For RuSe2 (Pa-3), the pressure is varied until the linear thermal expansion coefficient at 300 K comes to 6.9 ×10⁻⁶/K within 0.1 ×10⁻⁶/K. Runs use UPET with PET-OMAD-S. Only the settings 0, 1.5, 3, 4.5 and 6 GPa are available for runs.

Starting at 3 GPa, the result is 7.4 ×10⁻⁶/K. To find the direction from a result that is too high, a second run is made at 0 GPa, giving 8.3 ×10⁻⁶/K. The last two runs give a linear estimate of about 4.7 GPa, so the next run is at 4.5 GPa, the nearest available setting. It gives 6.9 ×10⁻⁶/K. This is within the tolerance, so the search ends.